A target density of states near the Fermi level among crystals that contain niobium

I searched 11 crystals that contain niobium for a density of states near the Fermi level of 1.22 states/eV per atom, allowing 0.04 states/eV per atom either way, calculating one candidate at a time with r2SCAN+rVV10 in VASP 6.6.1. All structures come from an earlier relaxation with LDA, and I used them as they were.

The table below gives the known mean atomic mass of every candidate.

<table>
<tr><th>candidate</th><th>structure</th><th>mean atomic mass (u)</th></tr>
<tr><td>NbN</td><td>WC type</td><td>53</td></tr>
<tr><td>Ta2NbCN2</td><td>Amm2</td><td>82</td></tr>
<tr><td>K2TaNbSe6</td><td>P4/mmm</td><td>83</td></tr>
<tr><td>NbSiC2</td><td>P6_3mc</td><td>36</td></tr>
<tr><td>Ti2Nb3N5</td><td>P-6m2</td><td>44</td></tr>
<tr><td>HfNbCN</td><td>R3m</td><td>74</td></tr>
<tr><td>NbN</td><td>wurtzite</td><td>53</td></tr>
<tr><td>TiNbSiGe</td><td>Pm</td><td>60</td></tr>
<tr><td>TiTaNbMo3</td><td>Cmm2</td><td>102</td></tr>
<tr><td>Hf4Nb3</td><td>Imm2</td><td>142</td></tr>
<tr><td>Ta3Nb2</td><td>C2/m</td><td>146</td></tr>
</table>

I chose candidates using a trend from earlier results for crystals that contain niobium. Within this group, a higher mean atomic mass is mostly accompanied by a higher density of states near the Fermi level.

For the first candidate, NbSiC2, I obtained 0.38 states/eV per atom. The value lies below the target, so I went on to TiTaNbMo3, whose mean atomic mass is higher (102 u). It gave 0.86 states/eV per atom. To bring the value up, I turned to a crystal with a higher mean atomic mass. That was Hf4Nb3, at 142 u, which gave 1.23 states/eV per atom. That matches the target of 1.22 states/eV per atom within the tolerance, which makes this crystal the one sought. The search took three runs.